Which of the crystals that contain cadmium has the required density of states near the Fermi level

We look among 12 crystals that contain cadmium for one with a density of states near the Fermi level of 0.767 states/eV per atom, to within 0.030 states/eV per atom. Each candidate is calculated separately with LDA in SIESTA. The structures used here were first relaxed with r2SCAN. The tabulated values were then calculated on those fixed structures.

Each candidate's mean atomic mass is known beforehand and appears in the table below.

```
candidate  structure  mean atomic mass (u)
CdIr4           R-3m                176.26
Cd3Bi2         Pn-3m                151.04
Nb2Cd3Bi4      P-43m                151.00
Mg2Cd3Ag3      P-6m2                 88.68
Nb2Cd3As4      P-43m                 91.41
CdAg2Sn           Pm                111.72
Cd3SiO          Imma                 76.26
Cd2NF          P-3m1                 64.46
CdSn2As2        R-3m                 99.93
BaCd3O4         Cmmm                 67.32
ScTaCd2O6     P4/mmm                 54.67
Nb2Cd3P4       P-43m                 71.88
```

In earlier results for crystals that contain cadmium, candidates with a higher mean atomic mass mostly showed a higher density of states near the Fermi level. That trend guides the selection here. Starting with Cd3SiO, we obtain 0.197 states/eV per atom. The result falls short, so we pick Cd3Bi2, with a higher mean atomic mass of 151.04 u. Its result is 0.419 states/eV per atom. Too low. We move to a crystal with a higher mean atomic mass, namely CdIr4 (176.26 u), which gives 0.916 states/eV per atom. Result of the search: no match. The values computed so far, read against the search rule, place the required mean atomic mass between 151.04 u and 176.26 u. None of the candidates we have not yet tried lies in that range. The value for CdIr4, 0.916 states/eV per atom, was the closest.